Which of these 12 crystals that contain aluminium reaches a volume per atom of 19.49 Å³, within 0.90 Å³? We find out by running PBE in VASP on one candidate after another.

Each candidate's mean atomic mass is known in advance, and the table lists it.

```
candidate           mean atomic mass (u)
AlGa3Sb4 (P3m1)                     90.4
Al4Co (Cm)                          33.4
Al2As3 (P-3m1)                      55.7
AlGa2As3 (P-6m2)                    65.2
ScAl3 (Cmmm)                        31.5
AlSnH4 (P4/mmm)                     25.0
AlAs3 (Cu3Au type)                  62.9
AlO4 (F-43m)                        18.2
Ba3AlP (Pm-3m)                      94.0
AlN (P6_3/m)                        20.5
AlC2 (P4/mmm)                       17.0
Sc3Al13N16 (Cm)                     22.2
```

Among crystals that contain aluminium, a higher mean atomic mass mostly goes with a larger volume per atom, according to earlier results. That helps us pick the next candidate.

First up is AlN, with a volume per atom of 11.87 Å³. That is too low, so next we take a crystal with a higher mean atomic mass: Al4Co, whose mean atomic mass is 33.4 u. It gives 17.04 Å³. Since the result is below the target, we pick Al2As3, with a higher mean atomic mass of 55.7 u. Result: 19.32 Å³. This crystal meets the target, and we stop after three runs.